**Finding the pressure that gives Zr3HfO8 (P4/mmm) a chosen density**

In this part I wanted to find out at which pressure the density of Zr3HfO8 (P4/mmm) reaches 7.216 g/cm³, within 0.010 g/cm³. To answer this I ran calculations with SevenNet-0 in SevenNet 0.13.0. Only 0, 2.5, 5 and 7.5 GPa could be used as settings in my runs.

At 7.5 GPa, where I began, the value came out as 7.360 g/cm³. The value so far was too high. Since pressure raises the density, I moved to 2.5 GPa, which gave 7.212 g/cm³. The result is within the tolerance, which ended the search after two runs. From an interpolation between the runs, 7.216 g/cm³ itself would be reached at about 2.64 GPa.